For BaSrZr2O6 (P4/mmm), the pressure giving a band gap of 3.262 eV, within 0.005 eV, is located through LDA calculations in Quantum ESPRESSO. Permitted settings for the runs are 0, 3, 6 and 12 GPa. Intermediate values are not available.

Run 1 is at 0 GPa: 3.232 eV. The opening run at the end of the available range fell short of the target. With one side excluded, 3 GPa is tried next. It gives 3.263 eV. That meets the target within the tolerance. The search stops here after two runs. The interpolated setting for exactly 3.262 eV is about 2.90 GPa.